## Locating the target bulk modulus in a screen of crystals of space group P4/mmm

This report tracks a search among 13 crystals of space group P4/mmm for a bulk modulus of 174.72 GPa within 4.00 GPa, using PET-OMat-S in UPET, one candidate per run.

The volume per atom of each candidate is known from earlier calculations:

| candidate | volume per atom (Å³) |
|---|---|
| CuIr | 13.36 |
| CoPtSi4 | 14.41 |
| Al4CuIr | 16.98 |
| Ti3Cu2Mo | 15.04 |
| Al5AgWMo | 15.61 |
| SrCaS2 | 25.71 |
| MnFeW2 | 13.56 |
| Co2NiPd | 12.10 |
| CeHfN2 | 13.79 |
| InNiCu2 | 13.75 |
| LiAl3Ni12 | 11.12 |
| MnFe3Co2 | 11.35 |
| Mn6AlAuC2 | 11.59 |

Earlier results show that for crystals of space group P4/mmm the volume per atom and the bulk modulus mostly move in opposite directions: a larger volume per atom, a lower bulk modulus. The choice follows this rule.

1. We start with Ti3Cu2Mo. Its bulk modulus comes out as 132.26 GPa.
2. The result is below the target, so the next candidate has a smaller volume per atom. Mn6AlAuC2, at 11.59 Å³, gives 148.57 GPa.
3. Since the value is too low, we pick LiAl3Ni12, whose volume per atom is smaller at 11.12 Å³. The result is 171.05 GPa.

With the target, 174.72 GPa, met, this is the crystal sought. The search ends after three runs.